**Which share of Ru replaced by Ir gives Fe2NiRu (P4/mmm) the right volume per atom**

So, for Fe2NiRu (P4/mmm): which share of Ru replaced by Ir brings its volume per atom to 12.51 Å³, to within 0.02 Å³? We'll work it out with SevenNet-l3i5, using SevenNet. Keep in mind that the choices are 0, 33.3, 66.7 and 100 %. We can't do a run at any other setting.

First try: 33.3 %, which gives 12.17 Å³. We're under the target. To see which way things go, we try 100 %, and that gives 12.52 Å³. At 100 % the result is 12.52 Å³, within range of 12.51 Å³. We're done after two runs.